We now seek, among 14 films with (11-20) faces that contain phosphorus, a crystal with an electron affinity of 4.46 eV, allowing 0.04 eV. The electron affinity is obtained with HSEsol in VASP for one candidate after another. All crystal structures were first relaxed with a different method, namely PBEsol, and then used in these calculations.

Earlier calculations give the band gap of every candidate. These values are collected in the following table.

\begin{tabular}{lrrr}
\hline
candidate & crystal structure & film & band gap (eV) \\
\hline
Al2InAsP2(11-20) & P3m1 & 4.0 Å & 2.661 \\
In20As3P15N2(11-20) & – & 10 Å, N at the surface & 1.392 \\
In3As2P(11-20) & P3m1 & 4.3 Å & 2.207 \\
Al4SbAs2P(11-20) & R3m & 10.2 Å & 0.985 \\
Al5As2P3(11-20) & R3m & 7.9 Å & 1.875 \\
AlInP2(11-20) & R3m & 8.0 Å & 2.052 \\
Al2AsP(11-20) & R3m & 3.9 Å & 2.811 \\
In4AsP3(11-20) & – & 10 Å, As at the surface & 1.509 \\
Ga2In2AsPN2(11-20) & – & 7 Å, P at the surface & 0.375 \\
Mg3P2(11-20) & P-3m1 & 10.3 Å & 1.465 \\
Al2SbP(11-20) & P3m1 & 8.2 Å & 1.837 \\
AlIn2P2N(11-20) & P3m1 & 7.7 Å & 1.603 \\
AlIn2AsP2(11-20) & P3m1 & 8.2 Å & 1.850 \\
Ga2AsP(11-20) & R3m & 7.8 Å & 1.684 \\
\hline
\end{tabular}

In earlier results for films with (11-20) faces that contain phosphorus, the crystals whose band gap is larger mostly have an electron affinity that is smaller. This trend guides the choice.

We begin with AlIn2AsP2(11-20) and obtain 3.88 eV. Since the value is too low, the next candidate is Al4SbAs2P(11-20), with a smaller band gap of 0.985 eV. Its result is 4.47 eV. Its result lies within the tolerance of the target, so this is the crystal sought, found after two runs.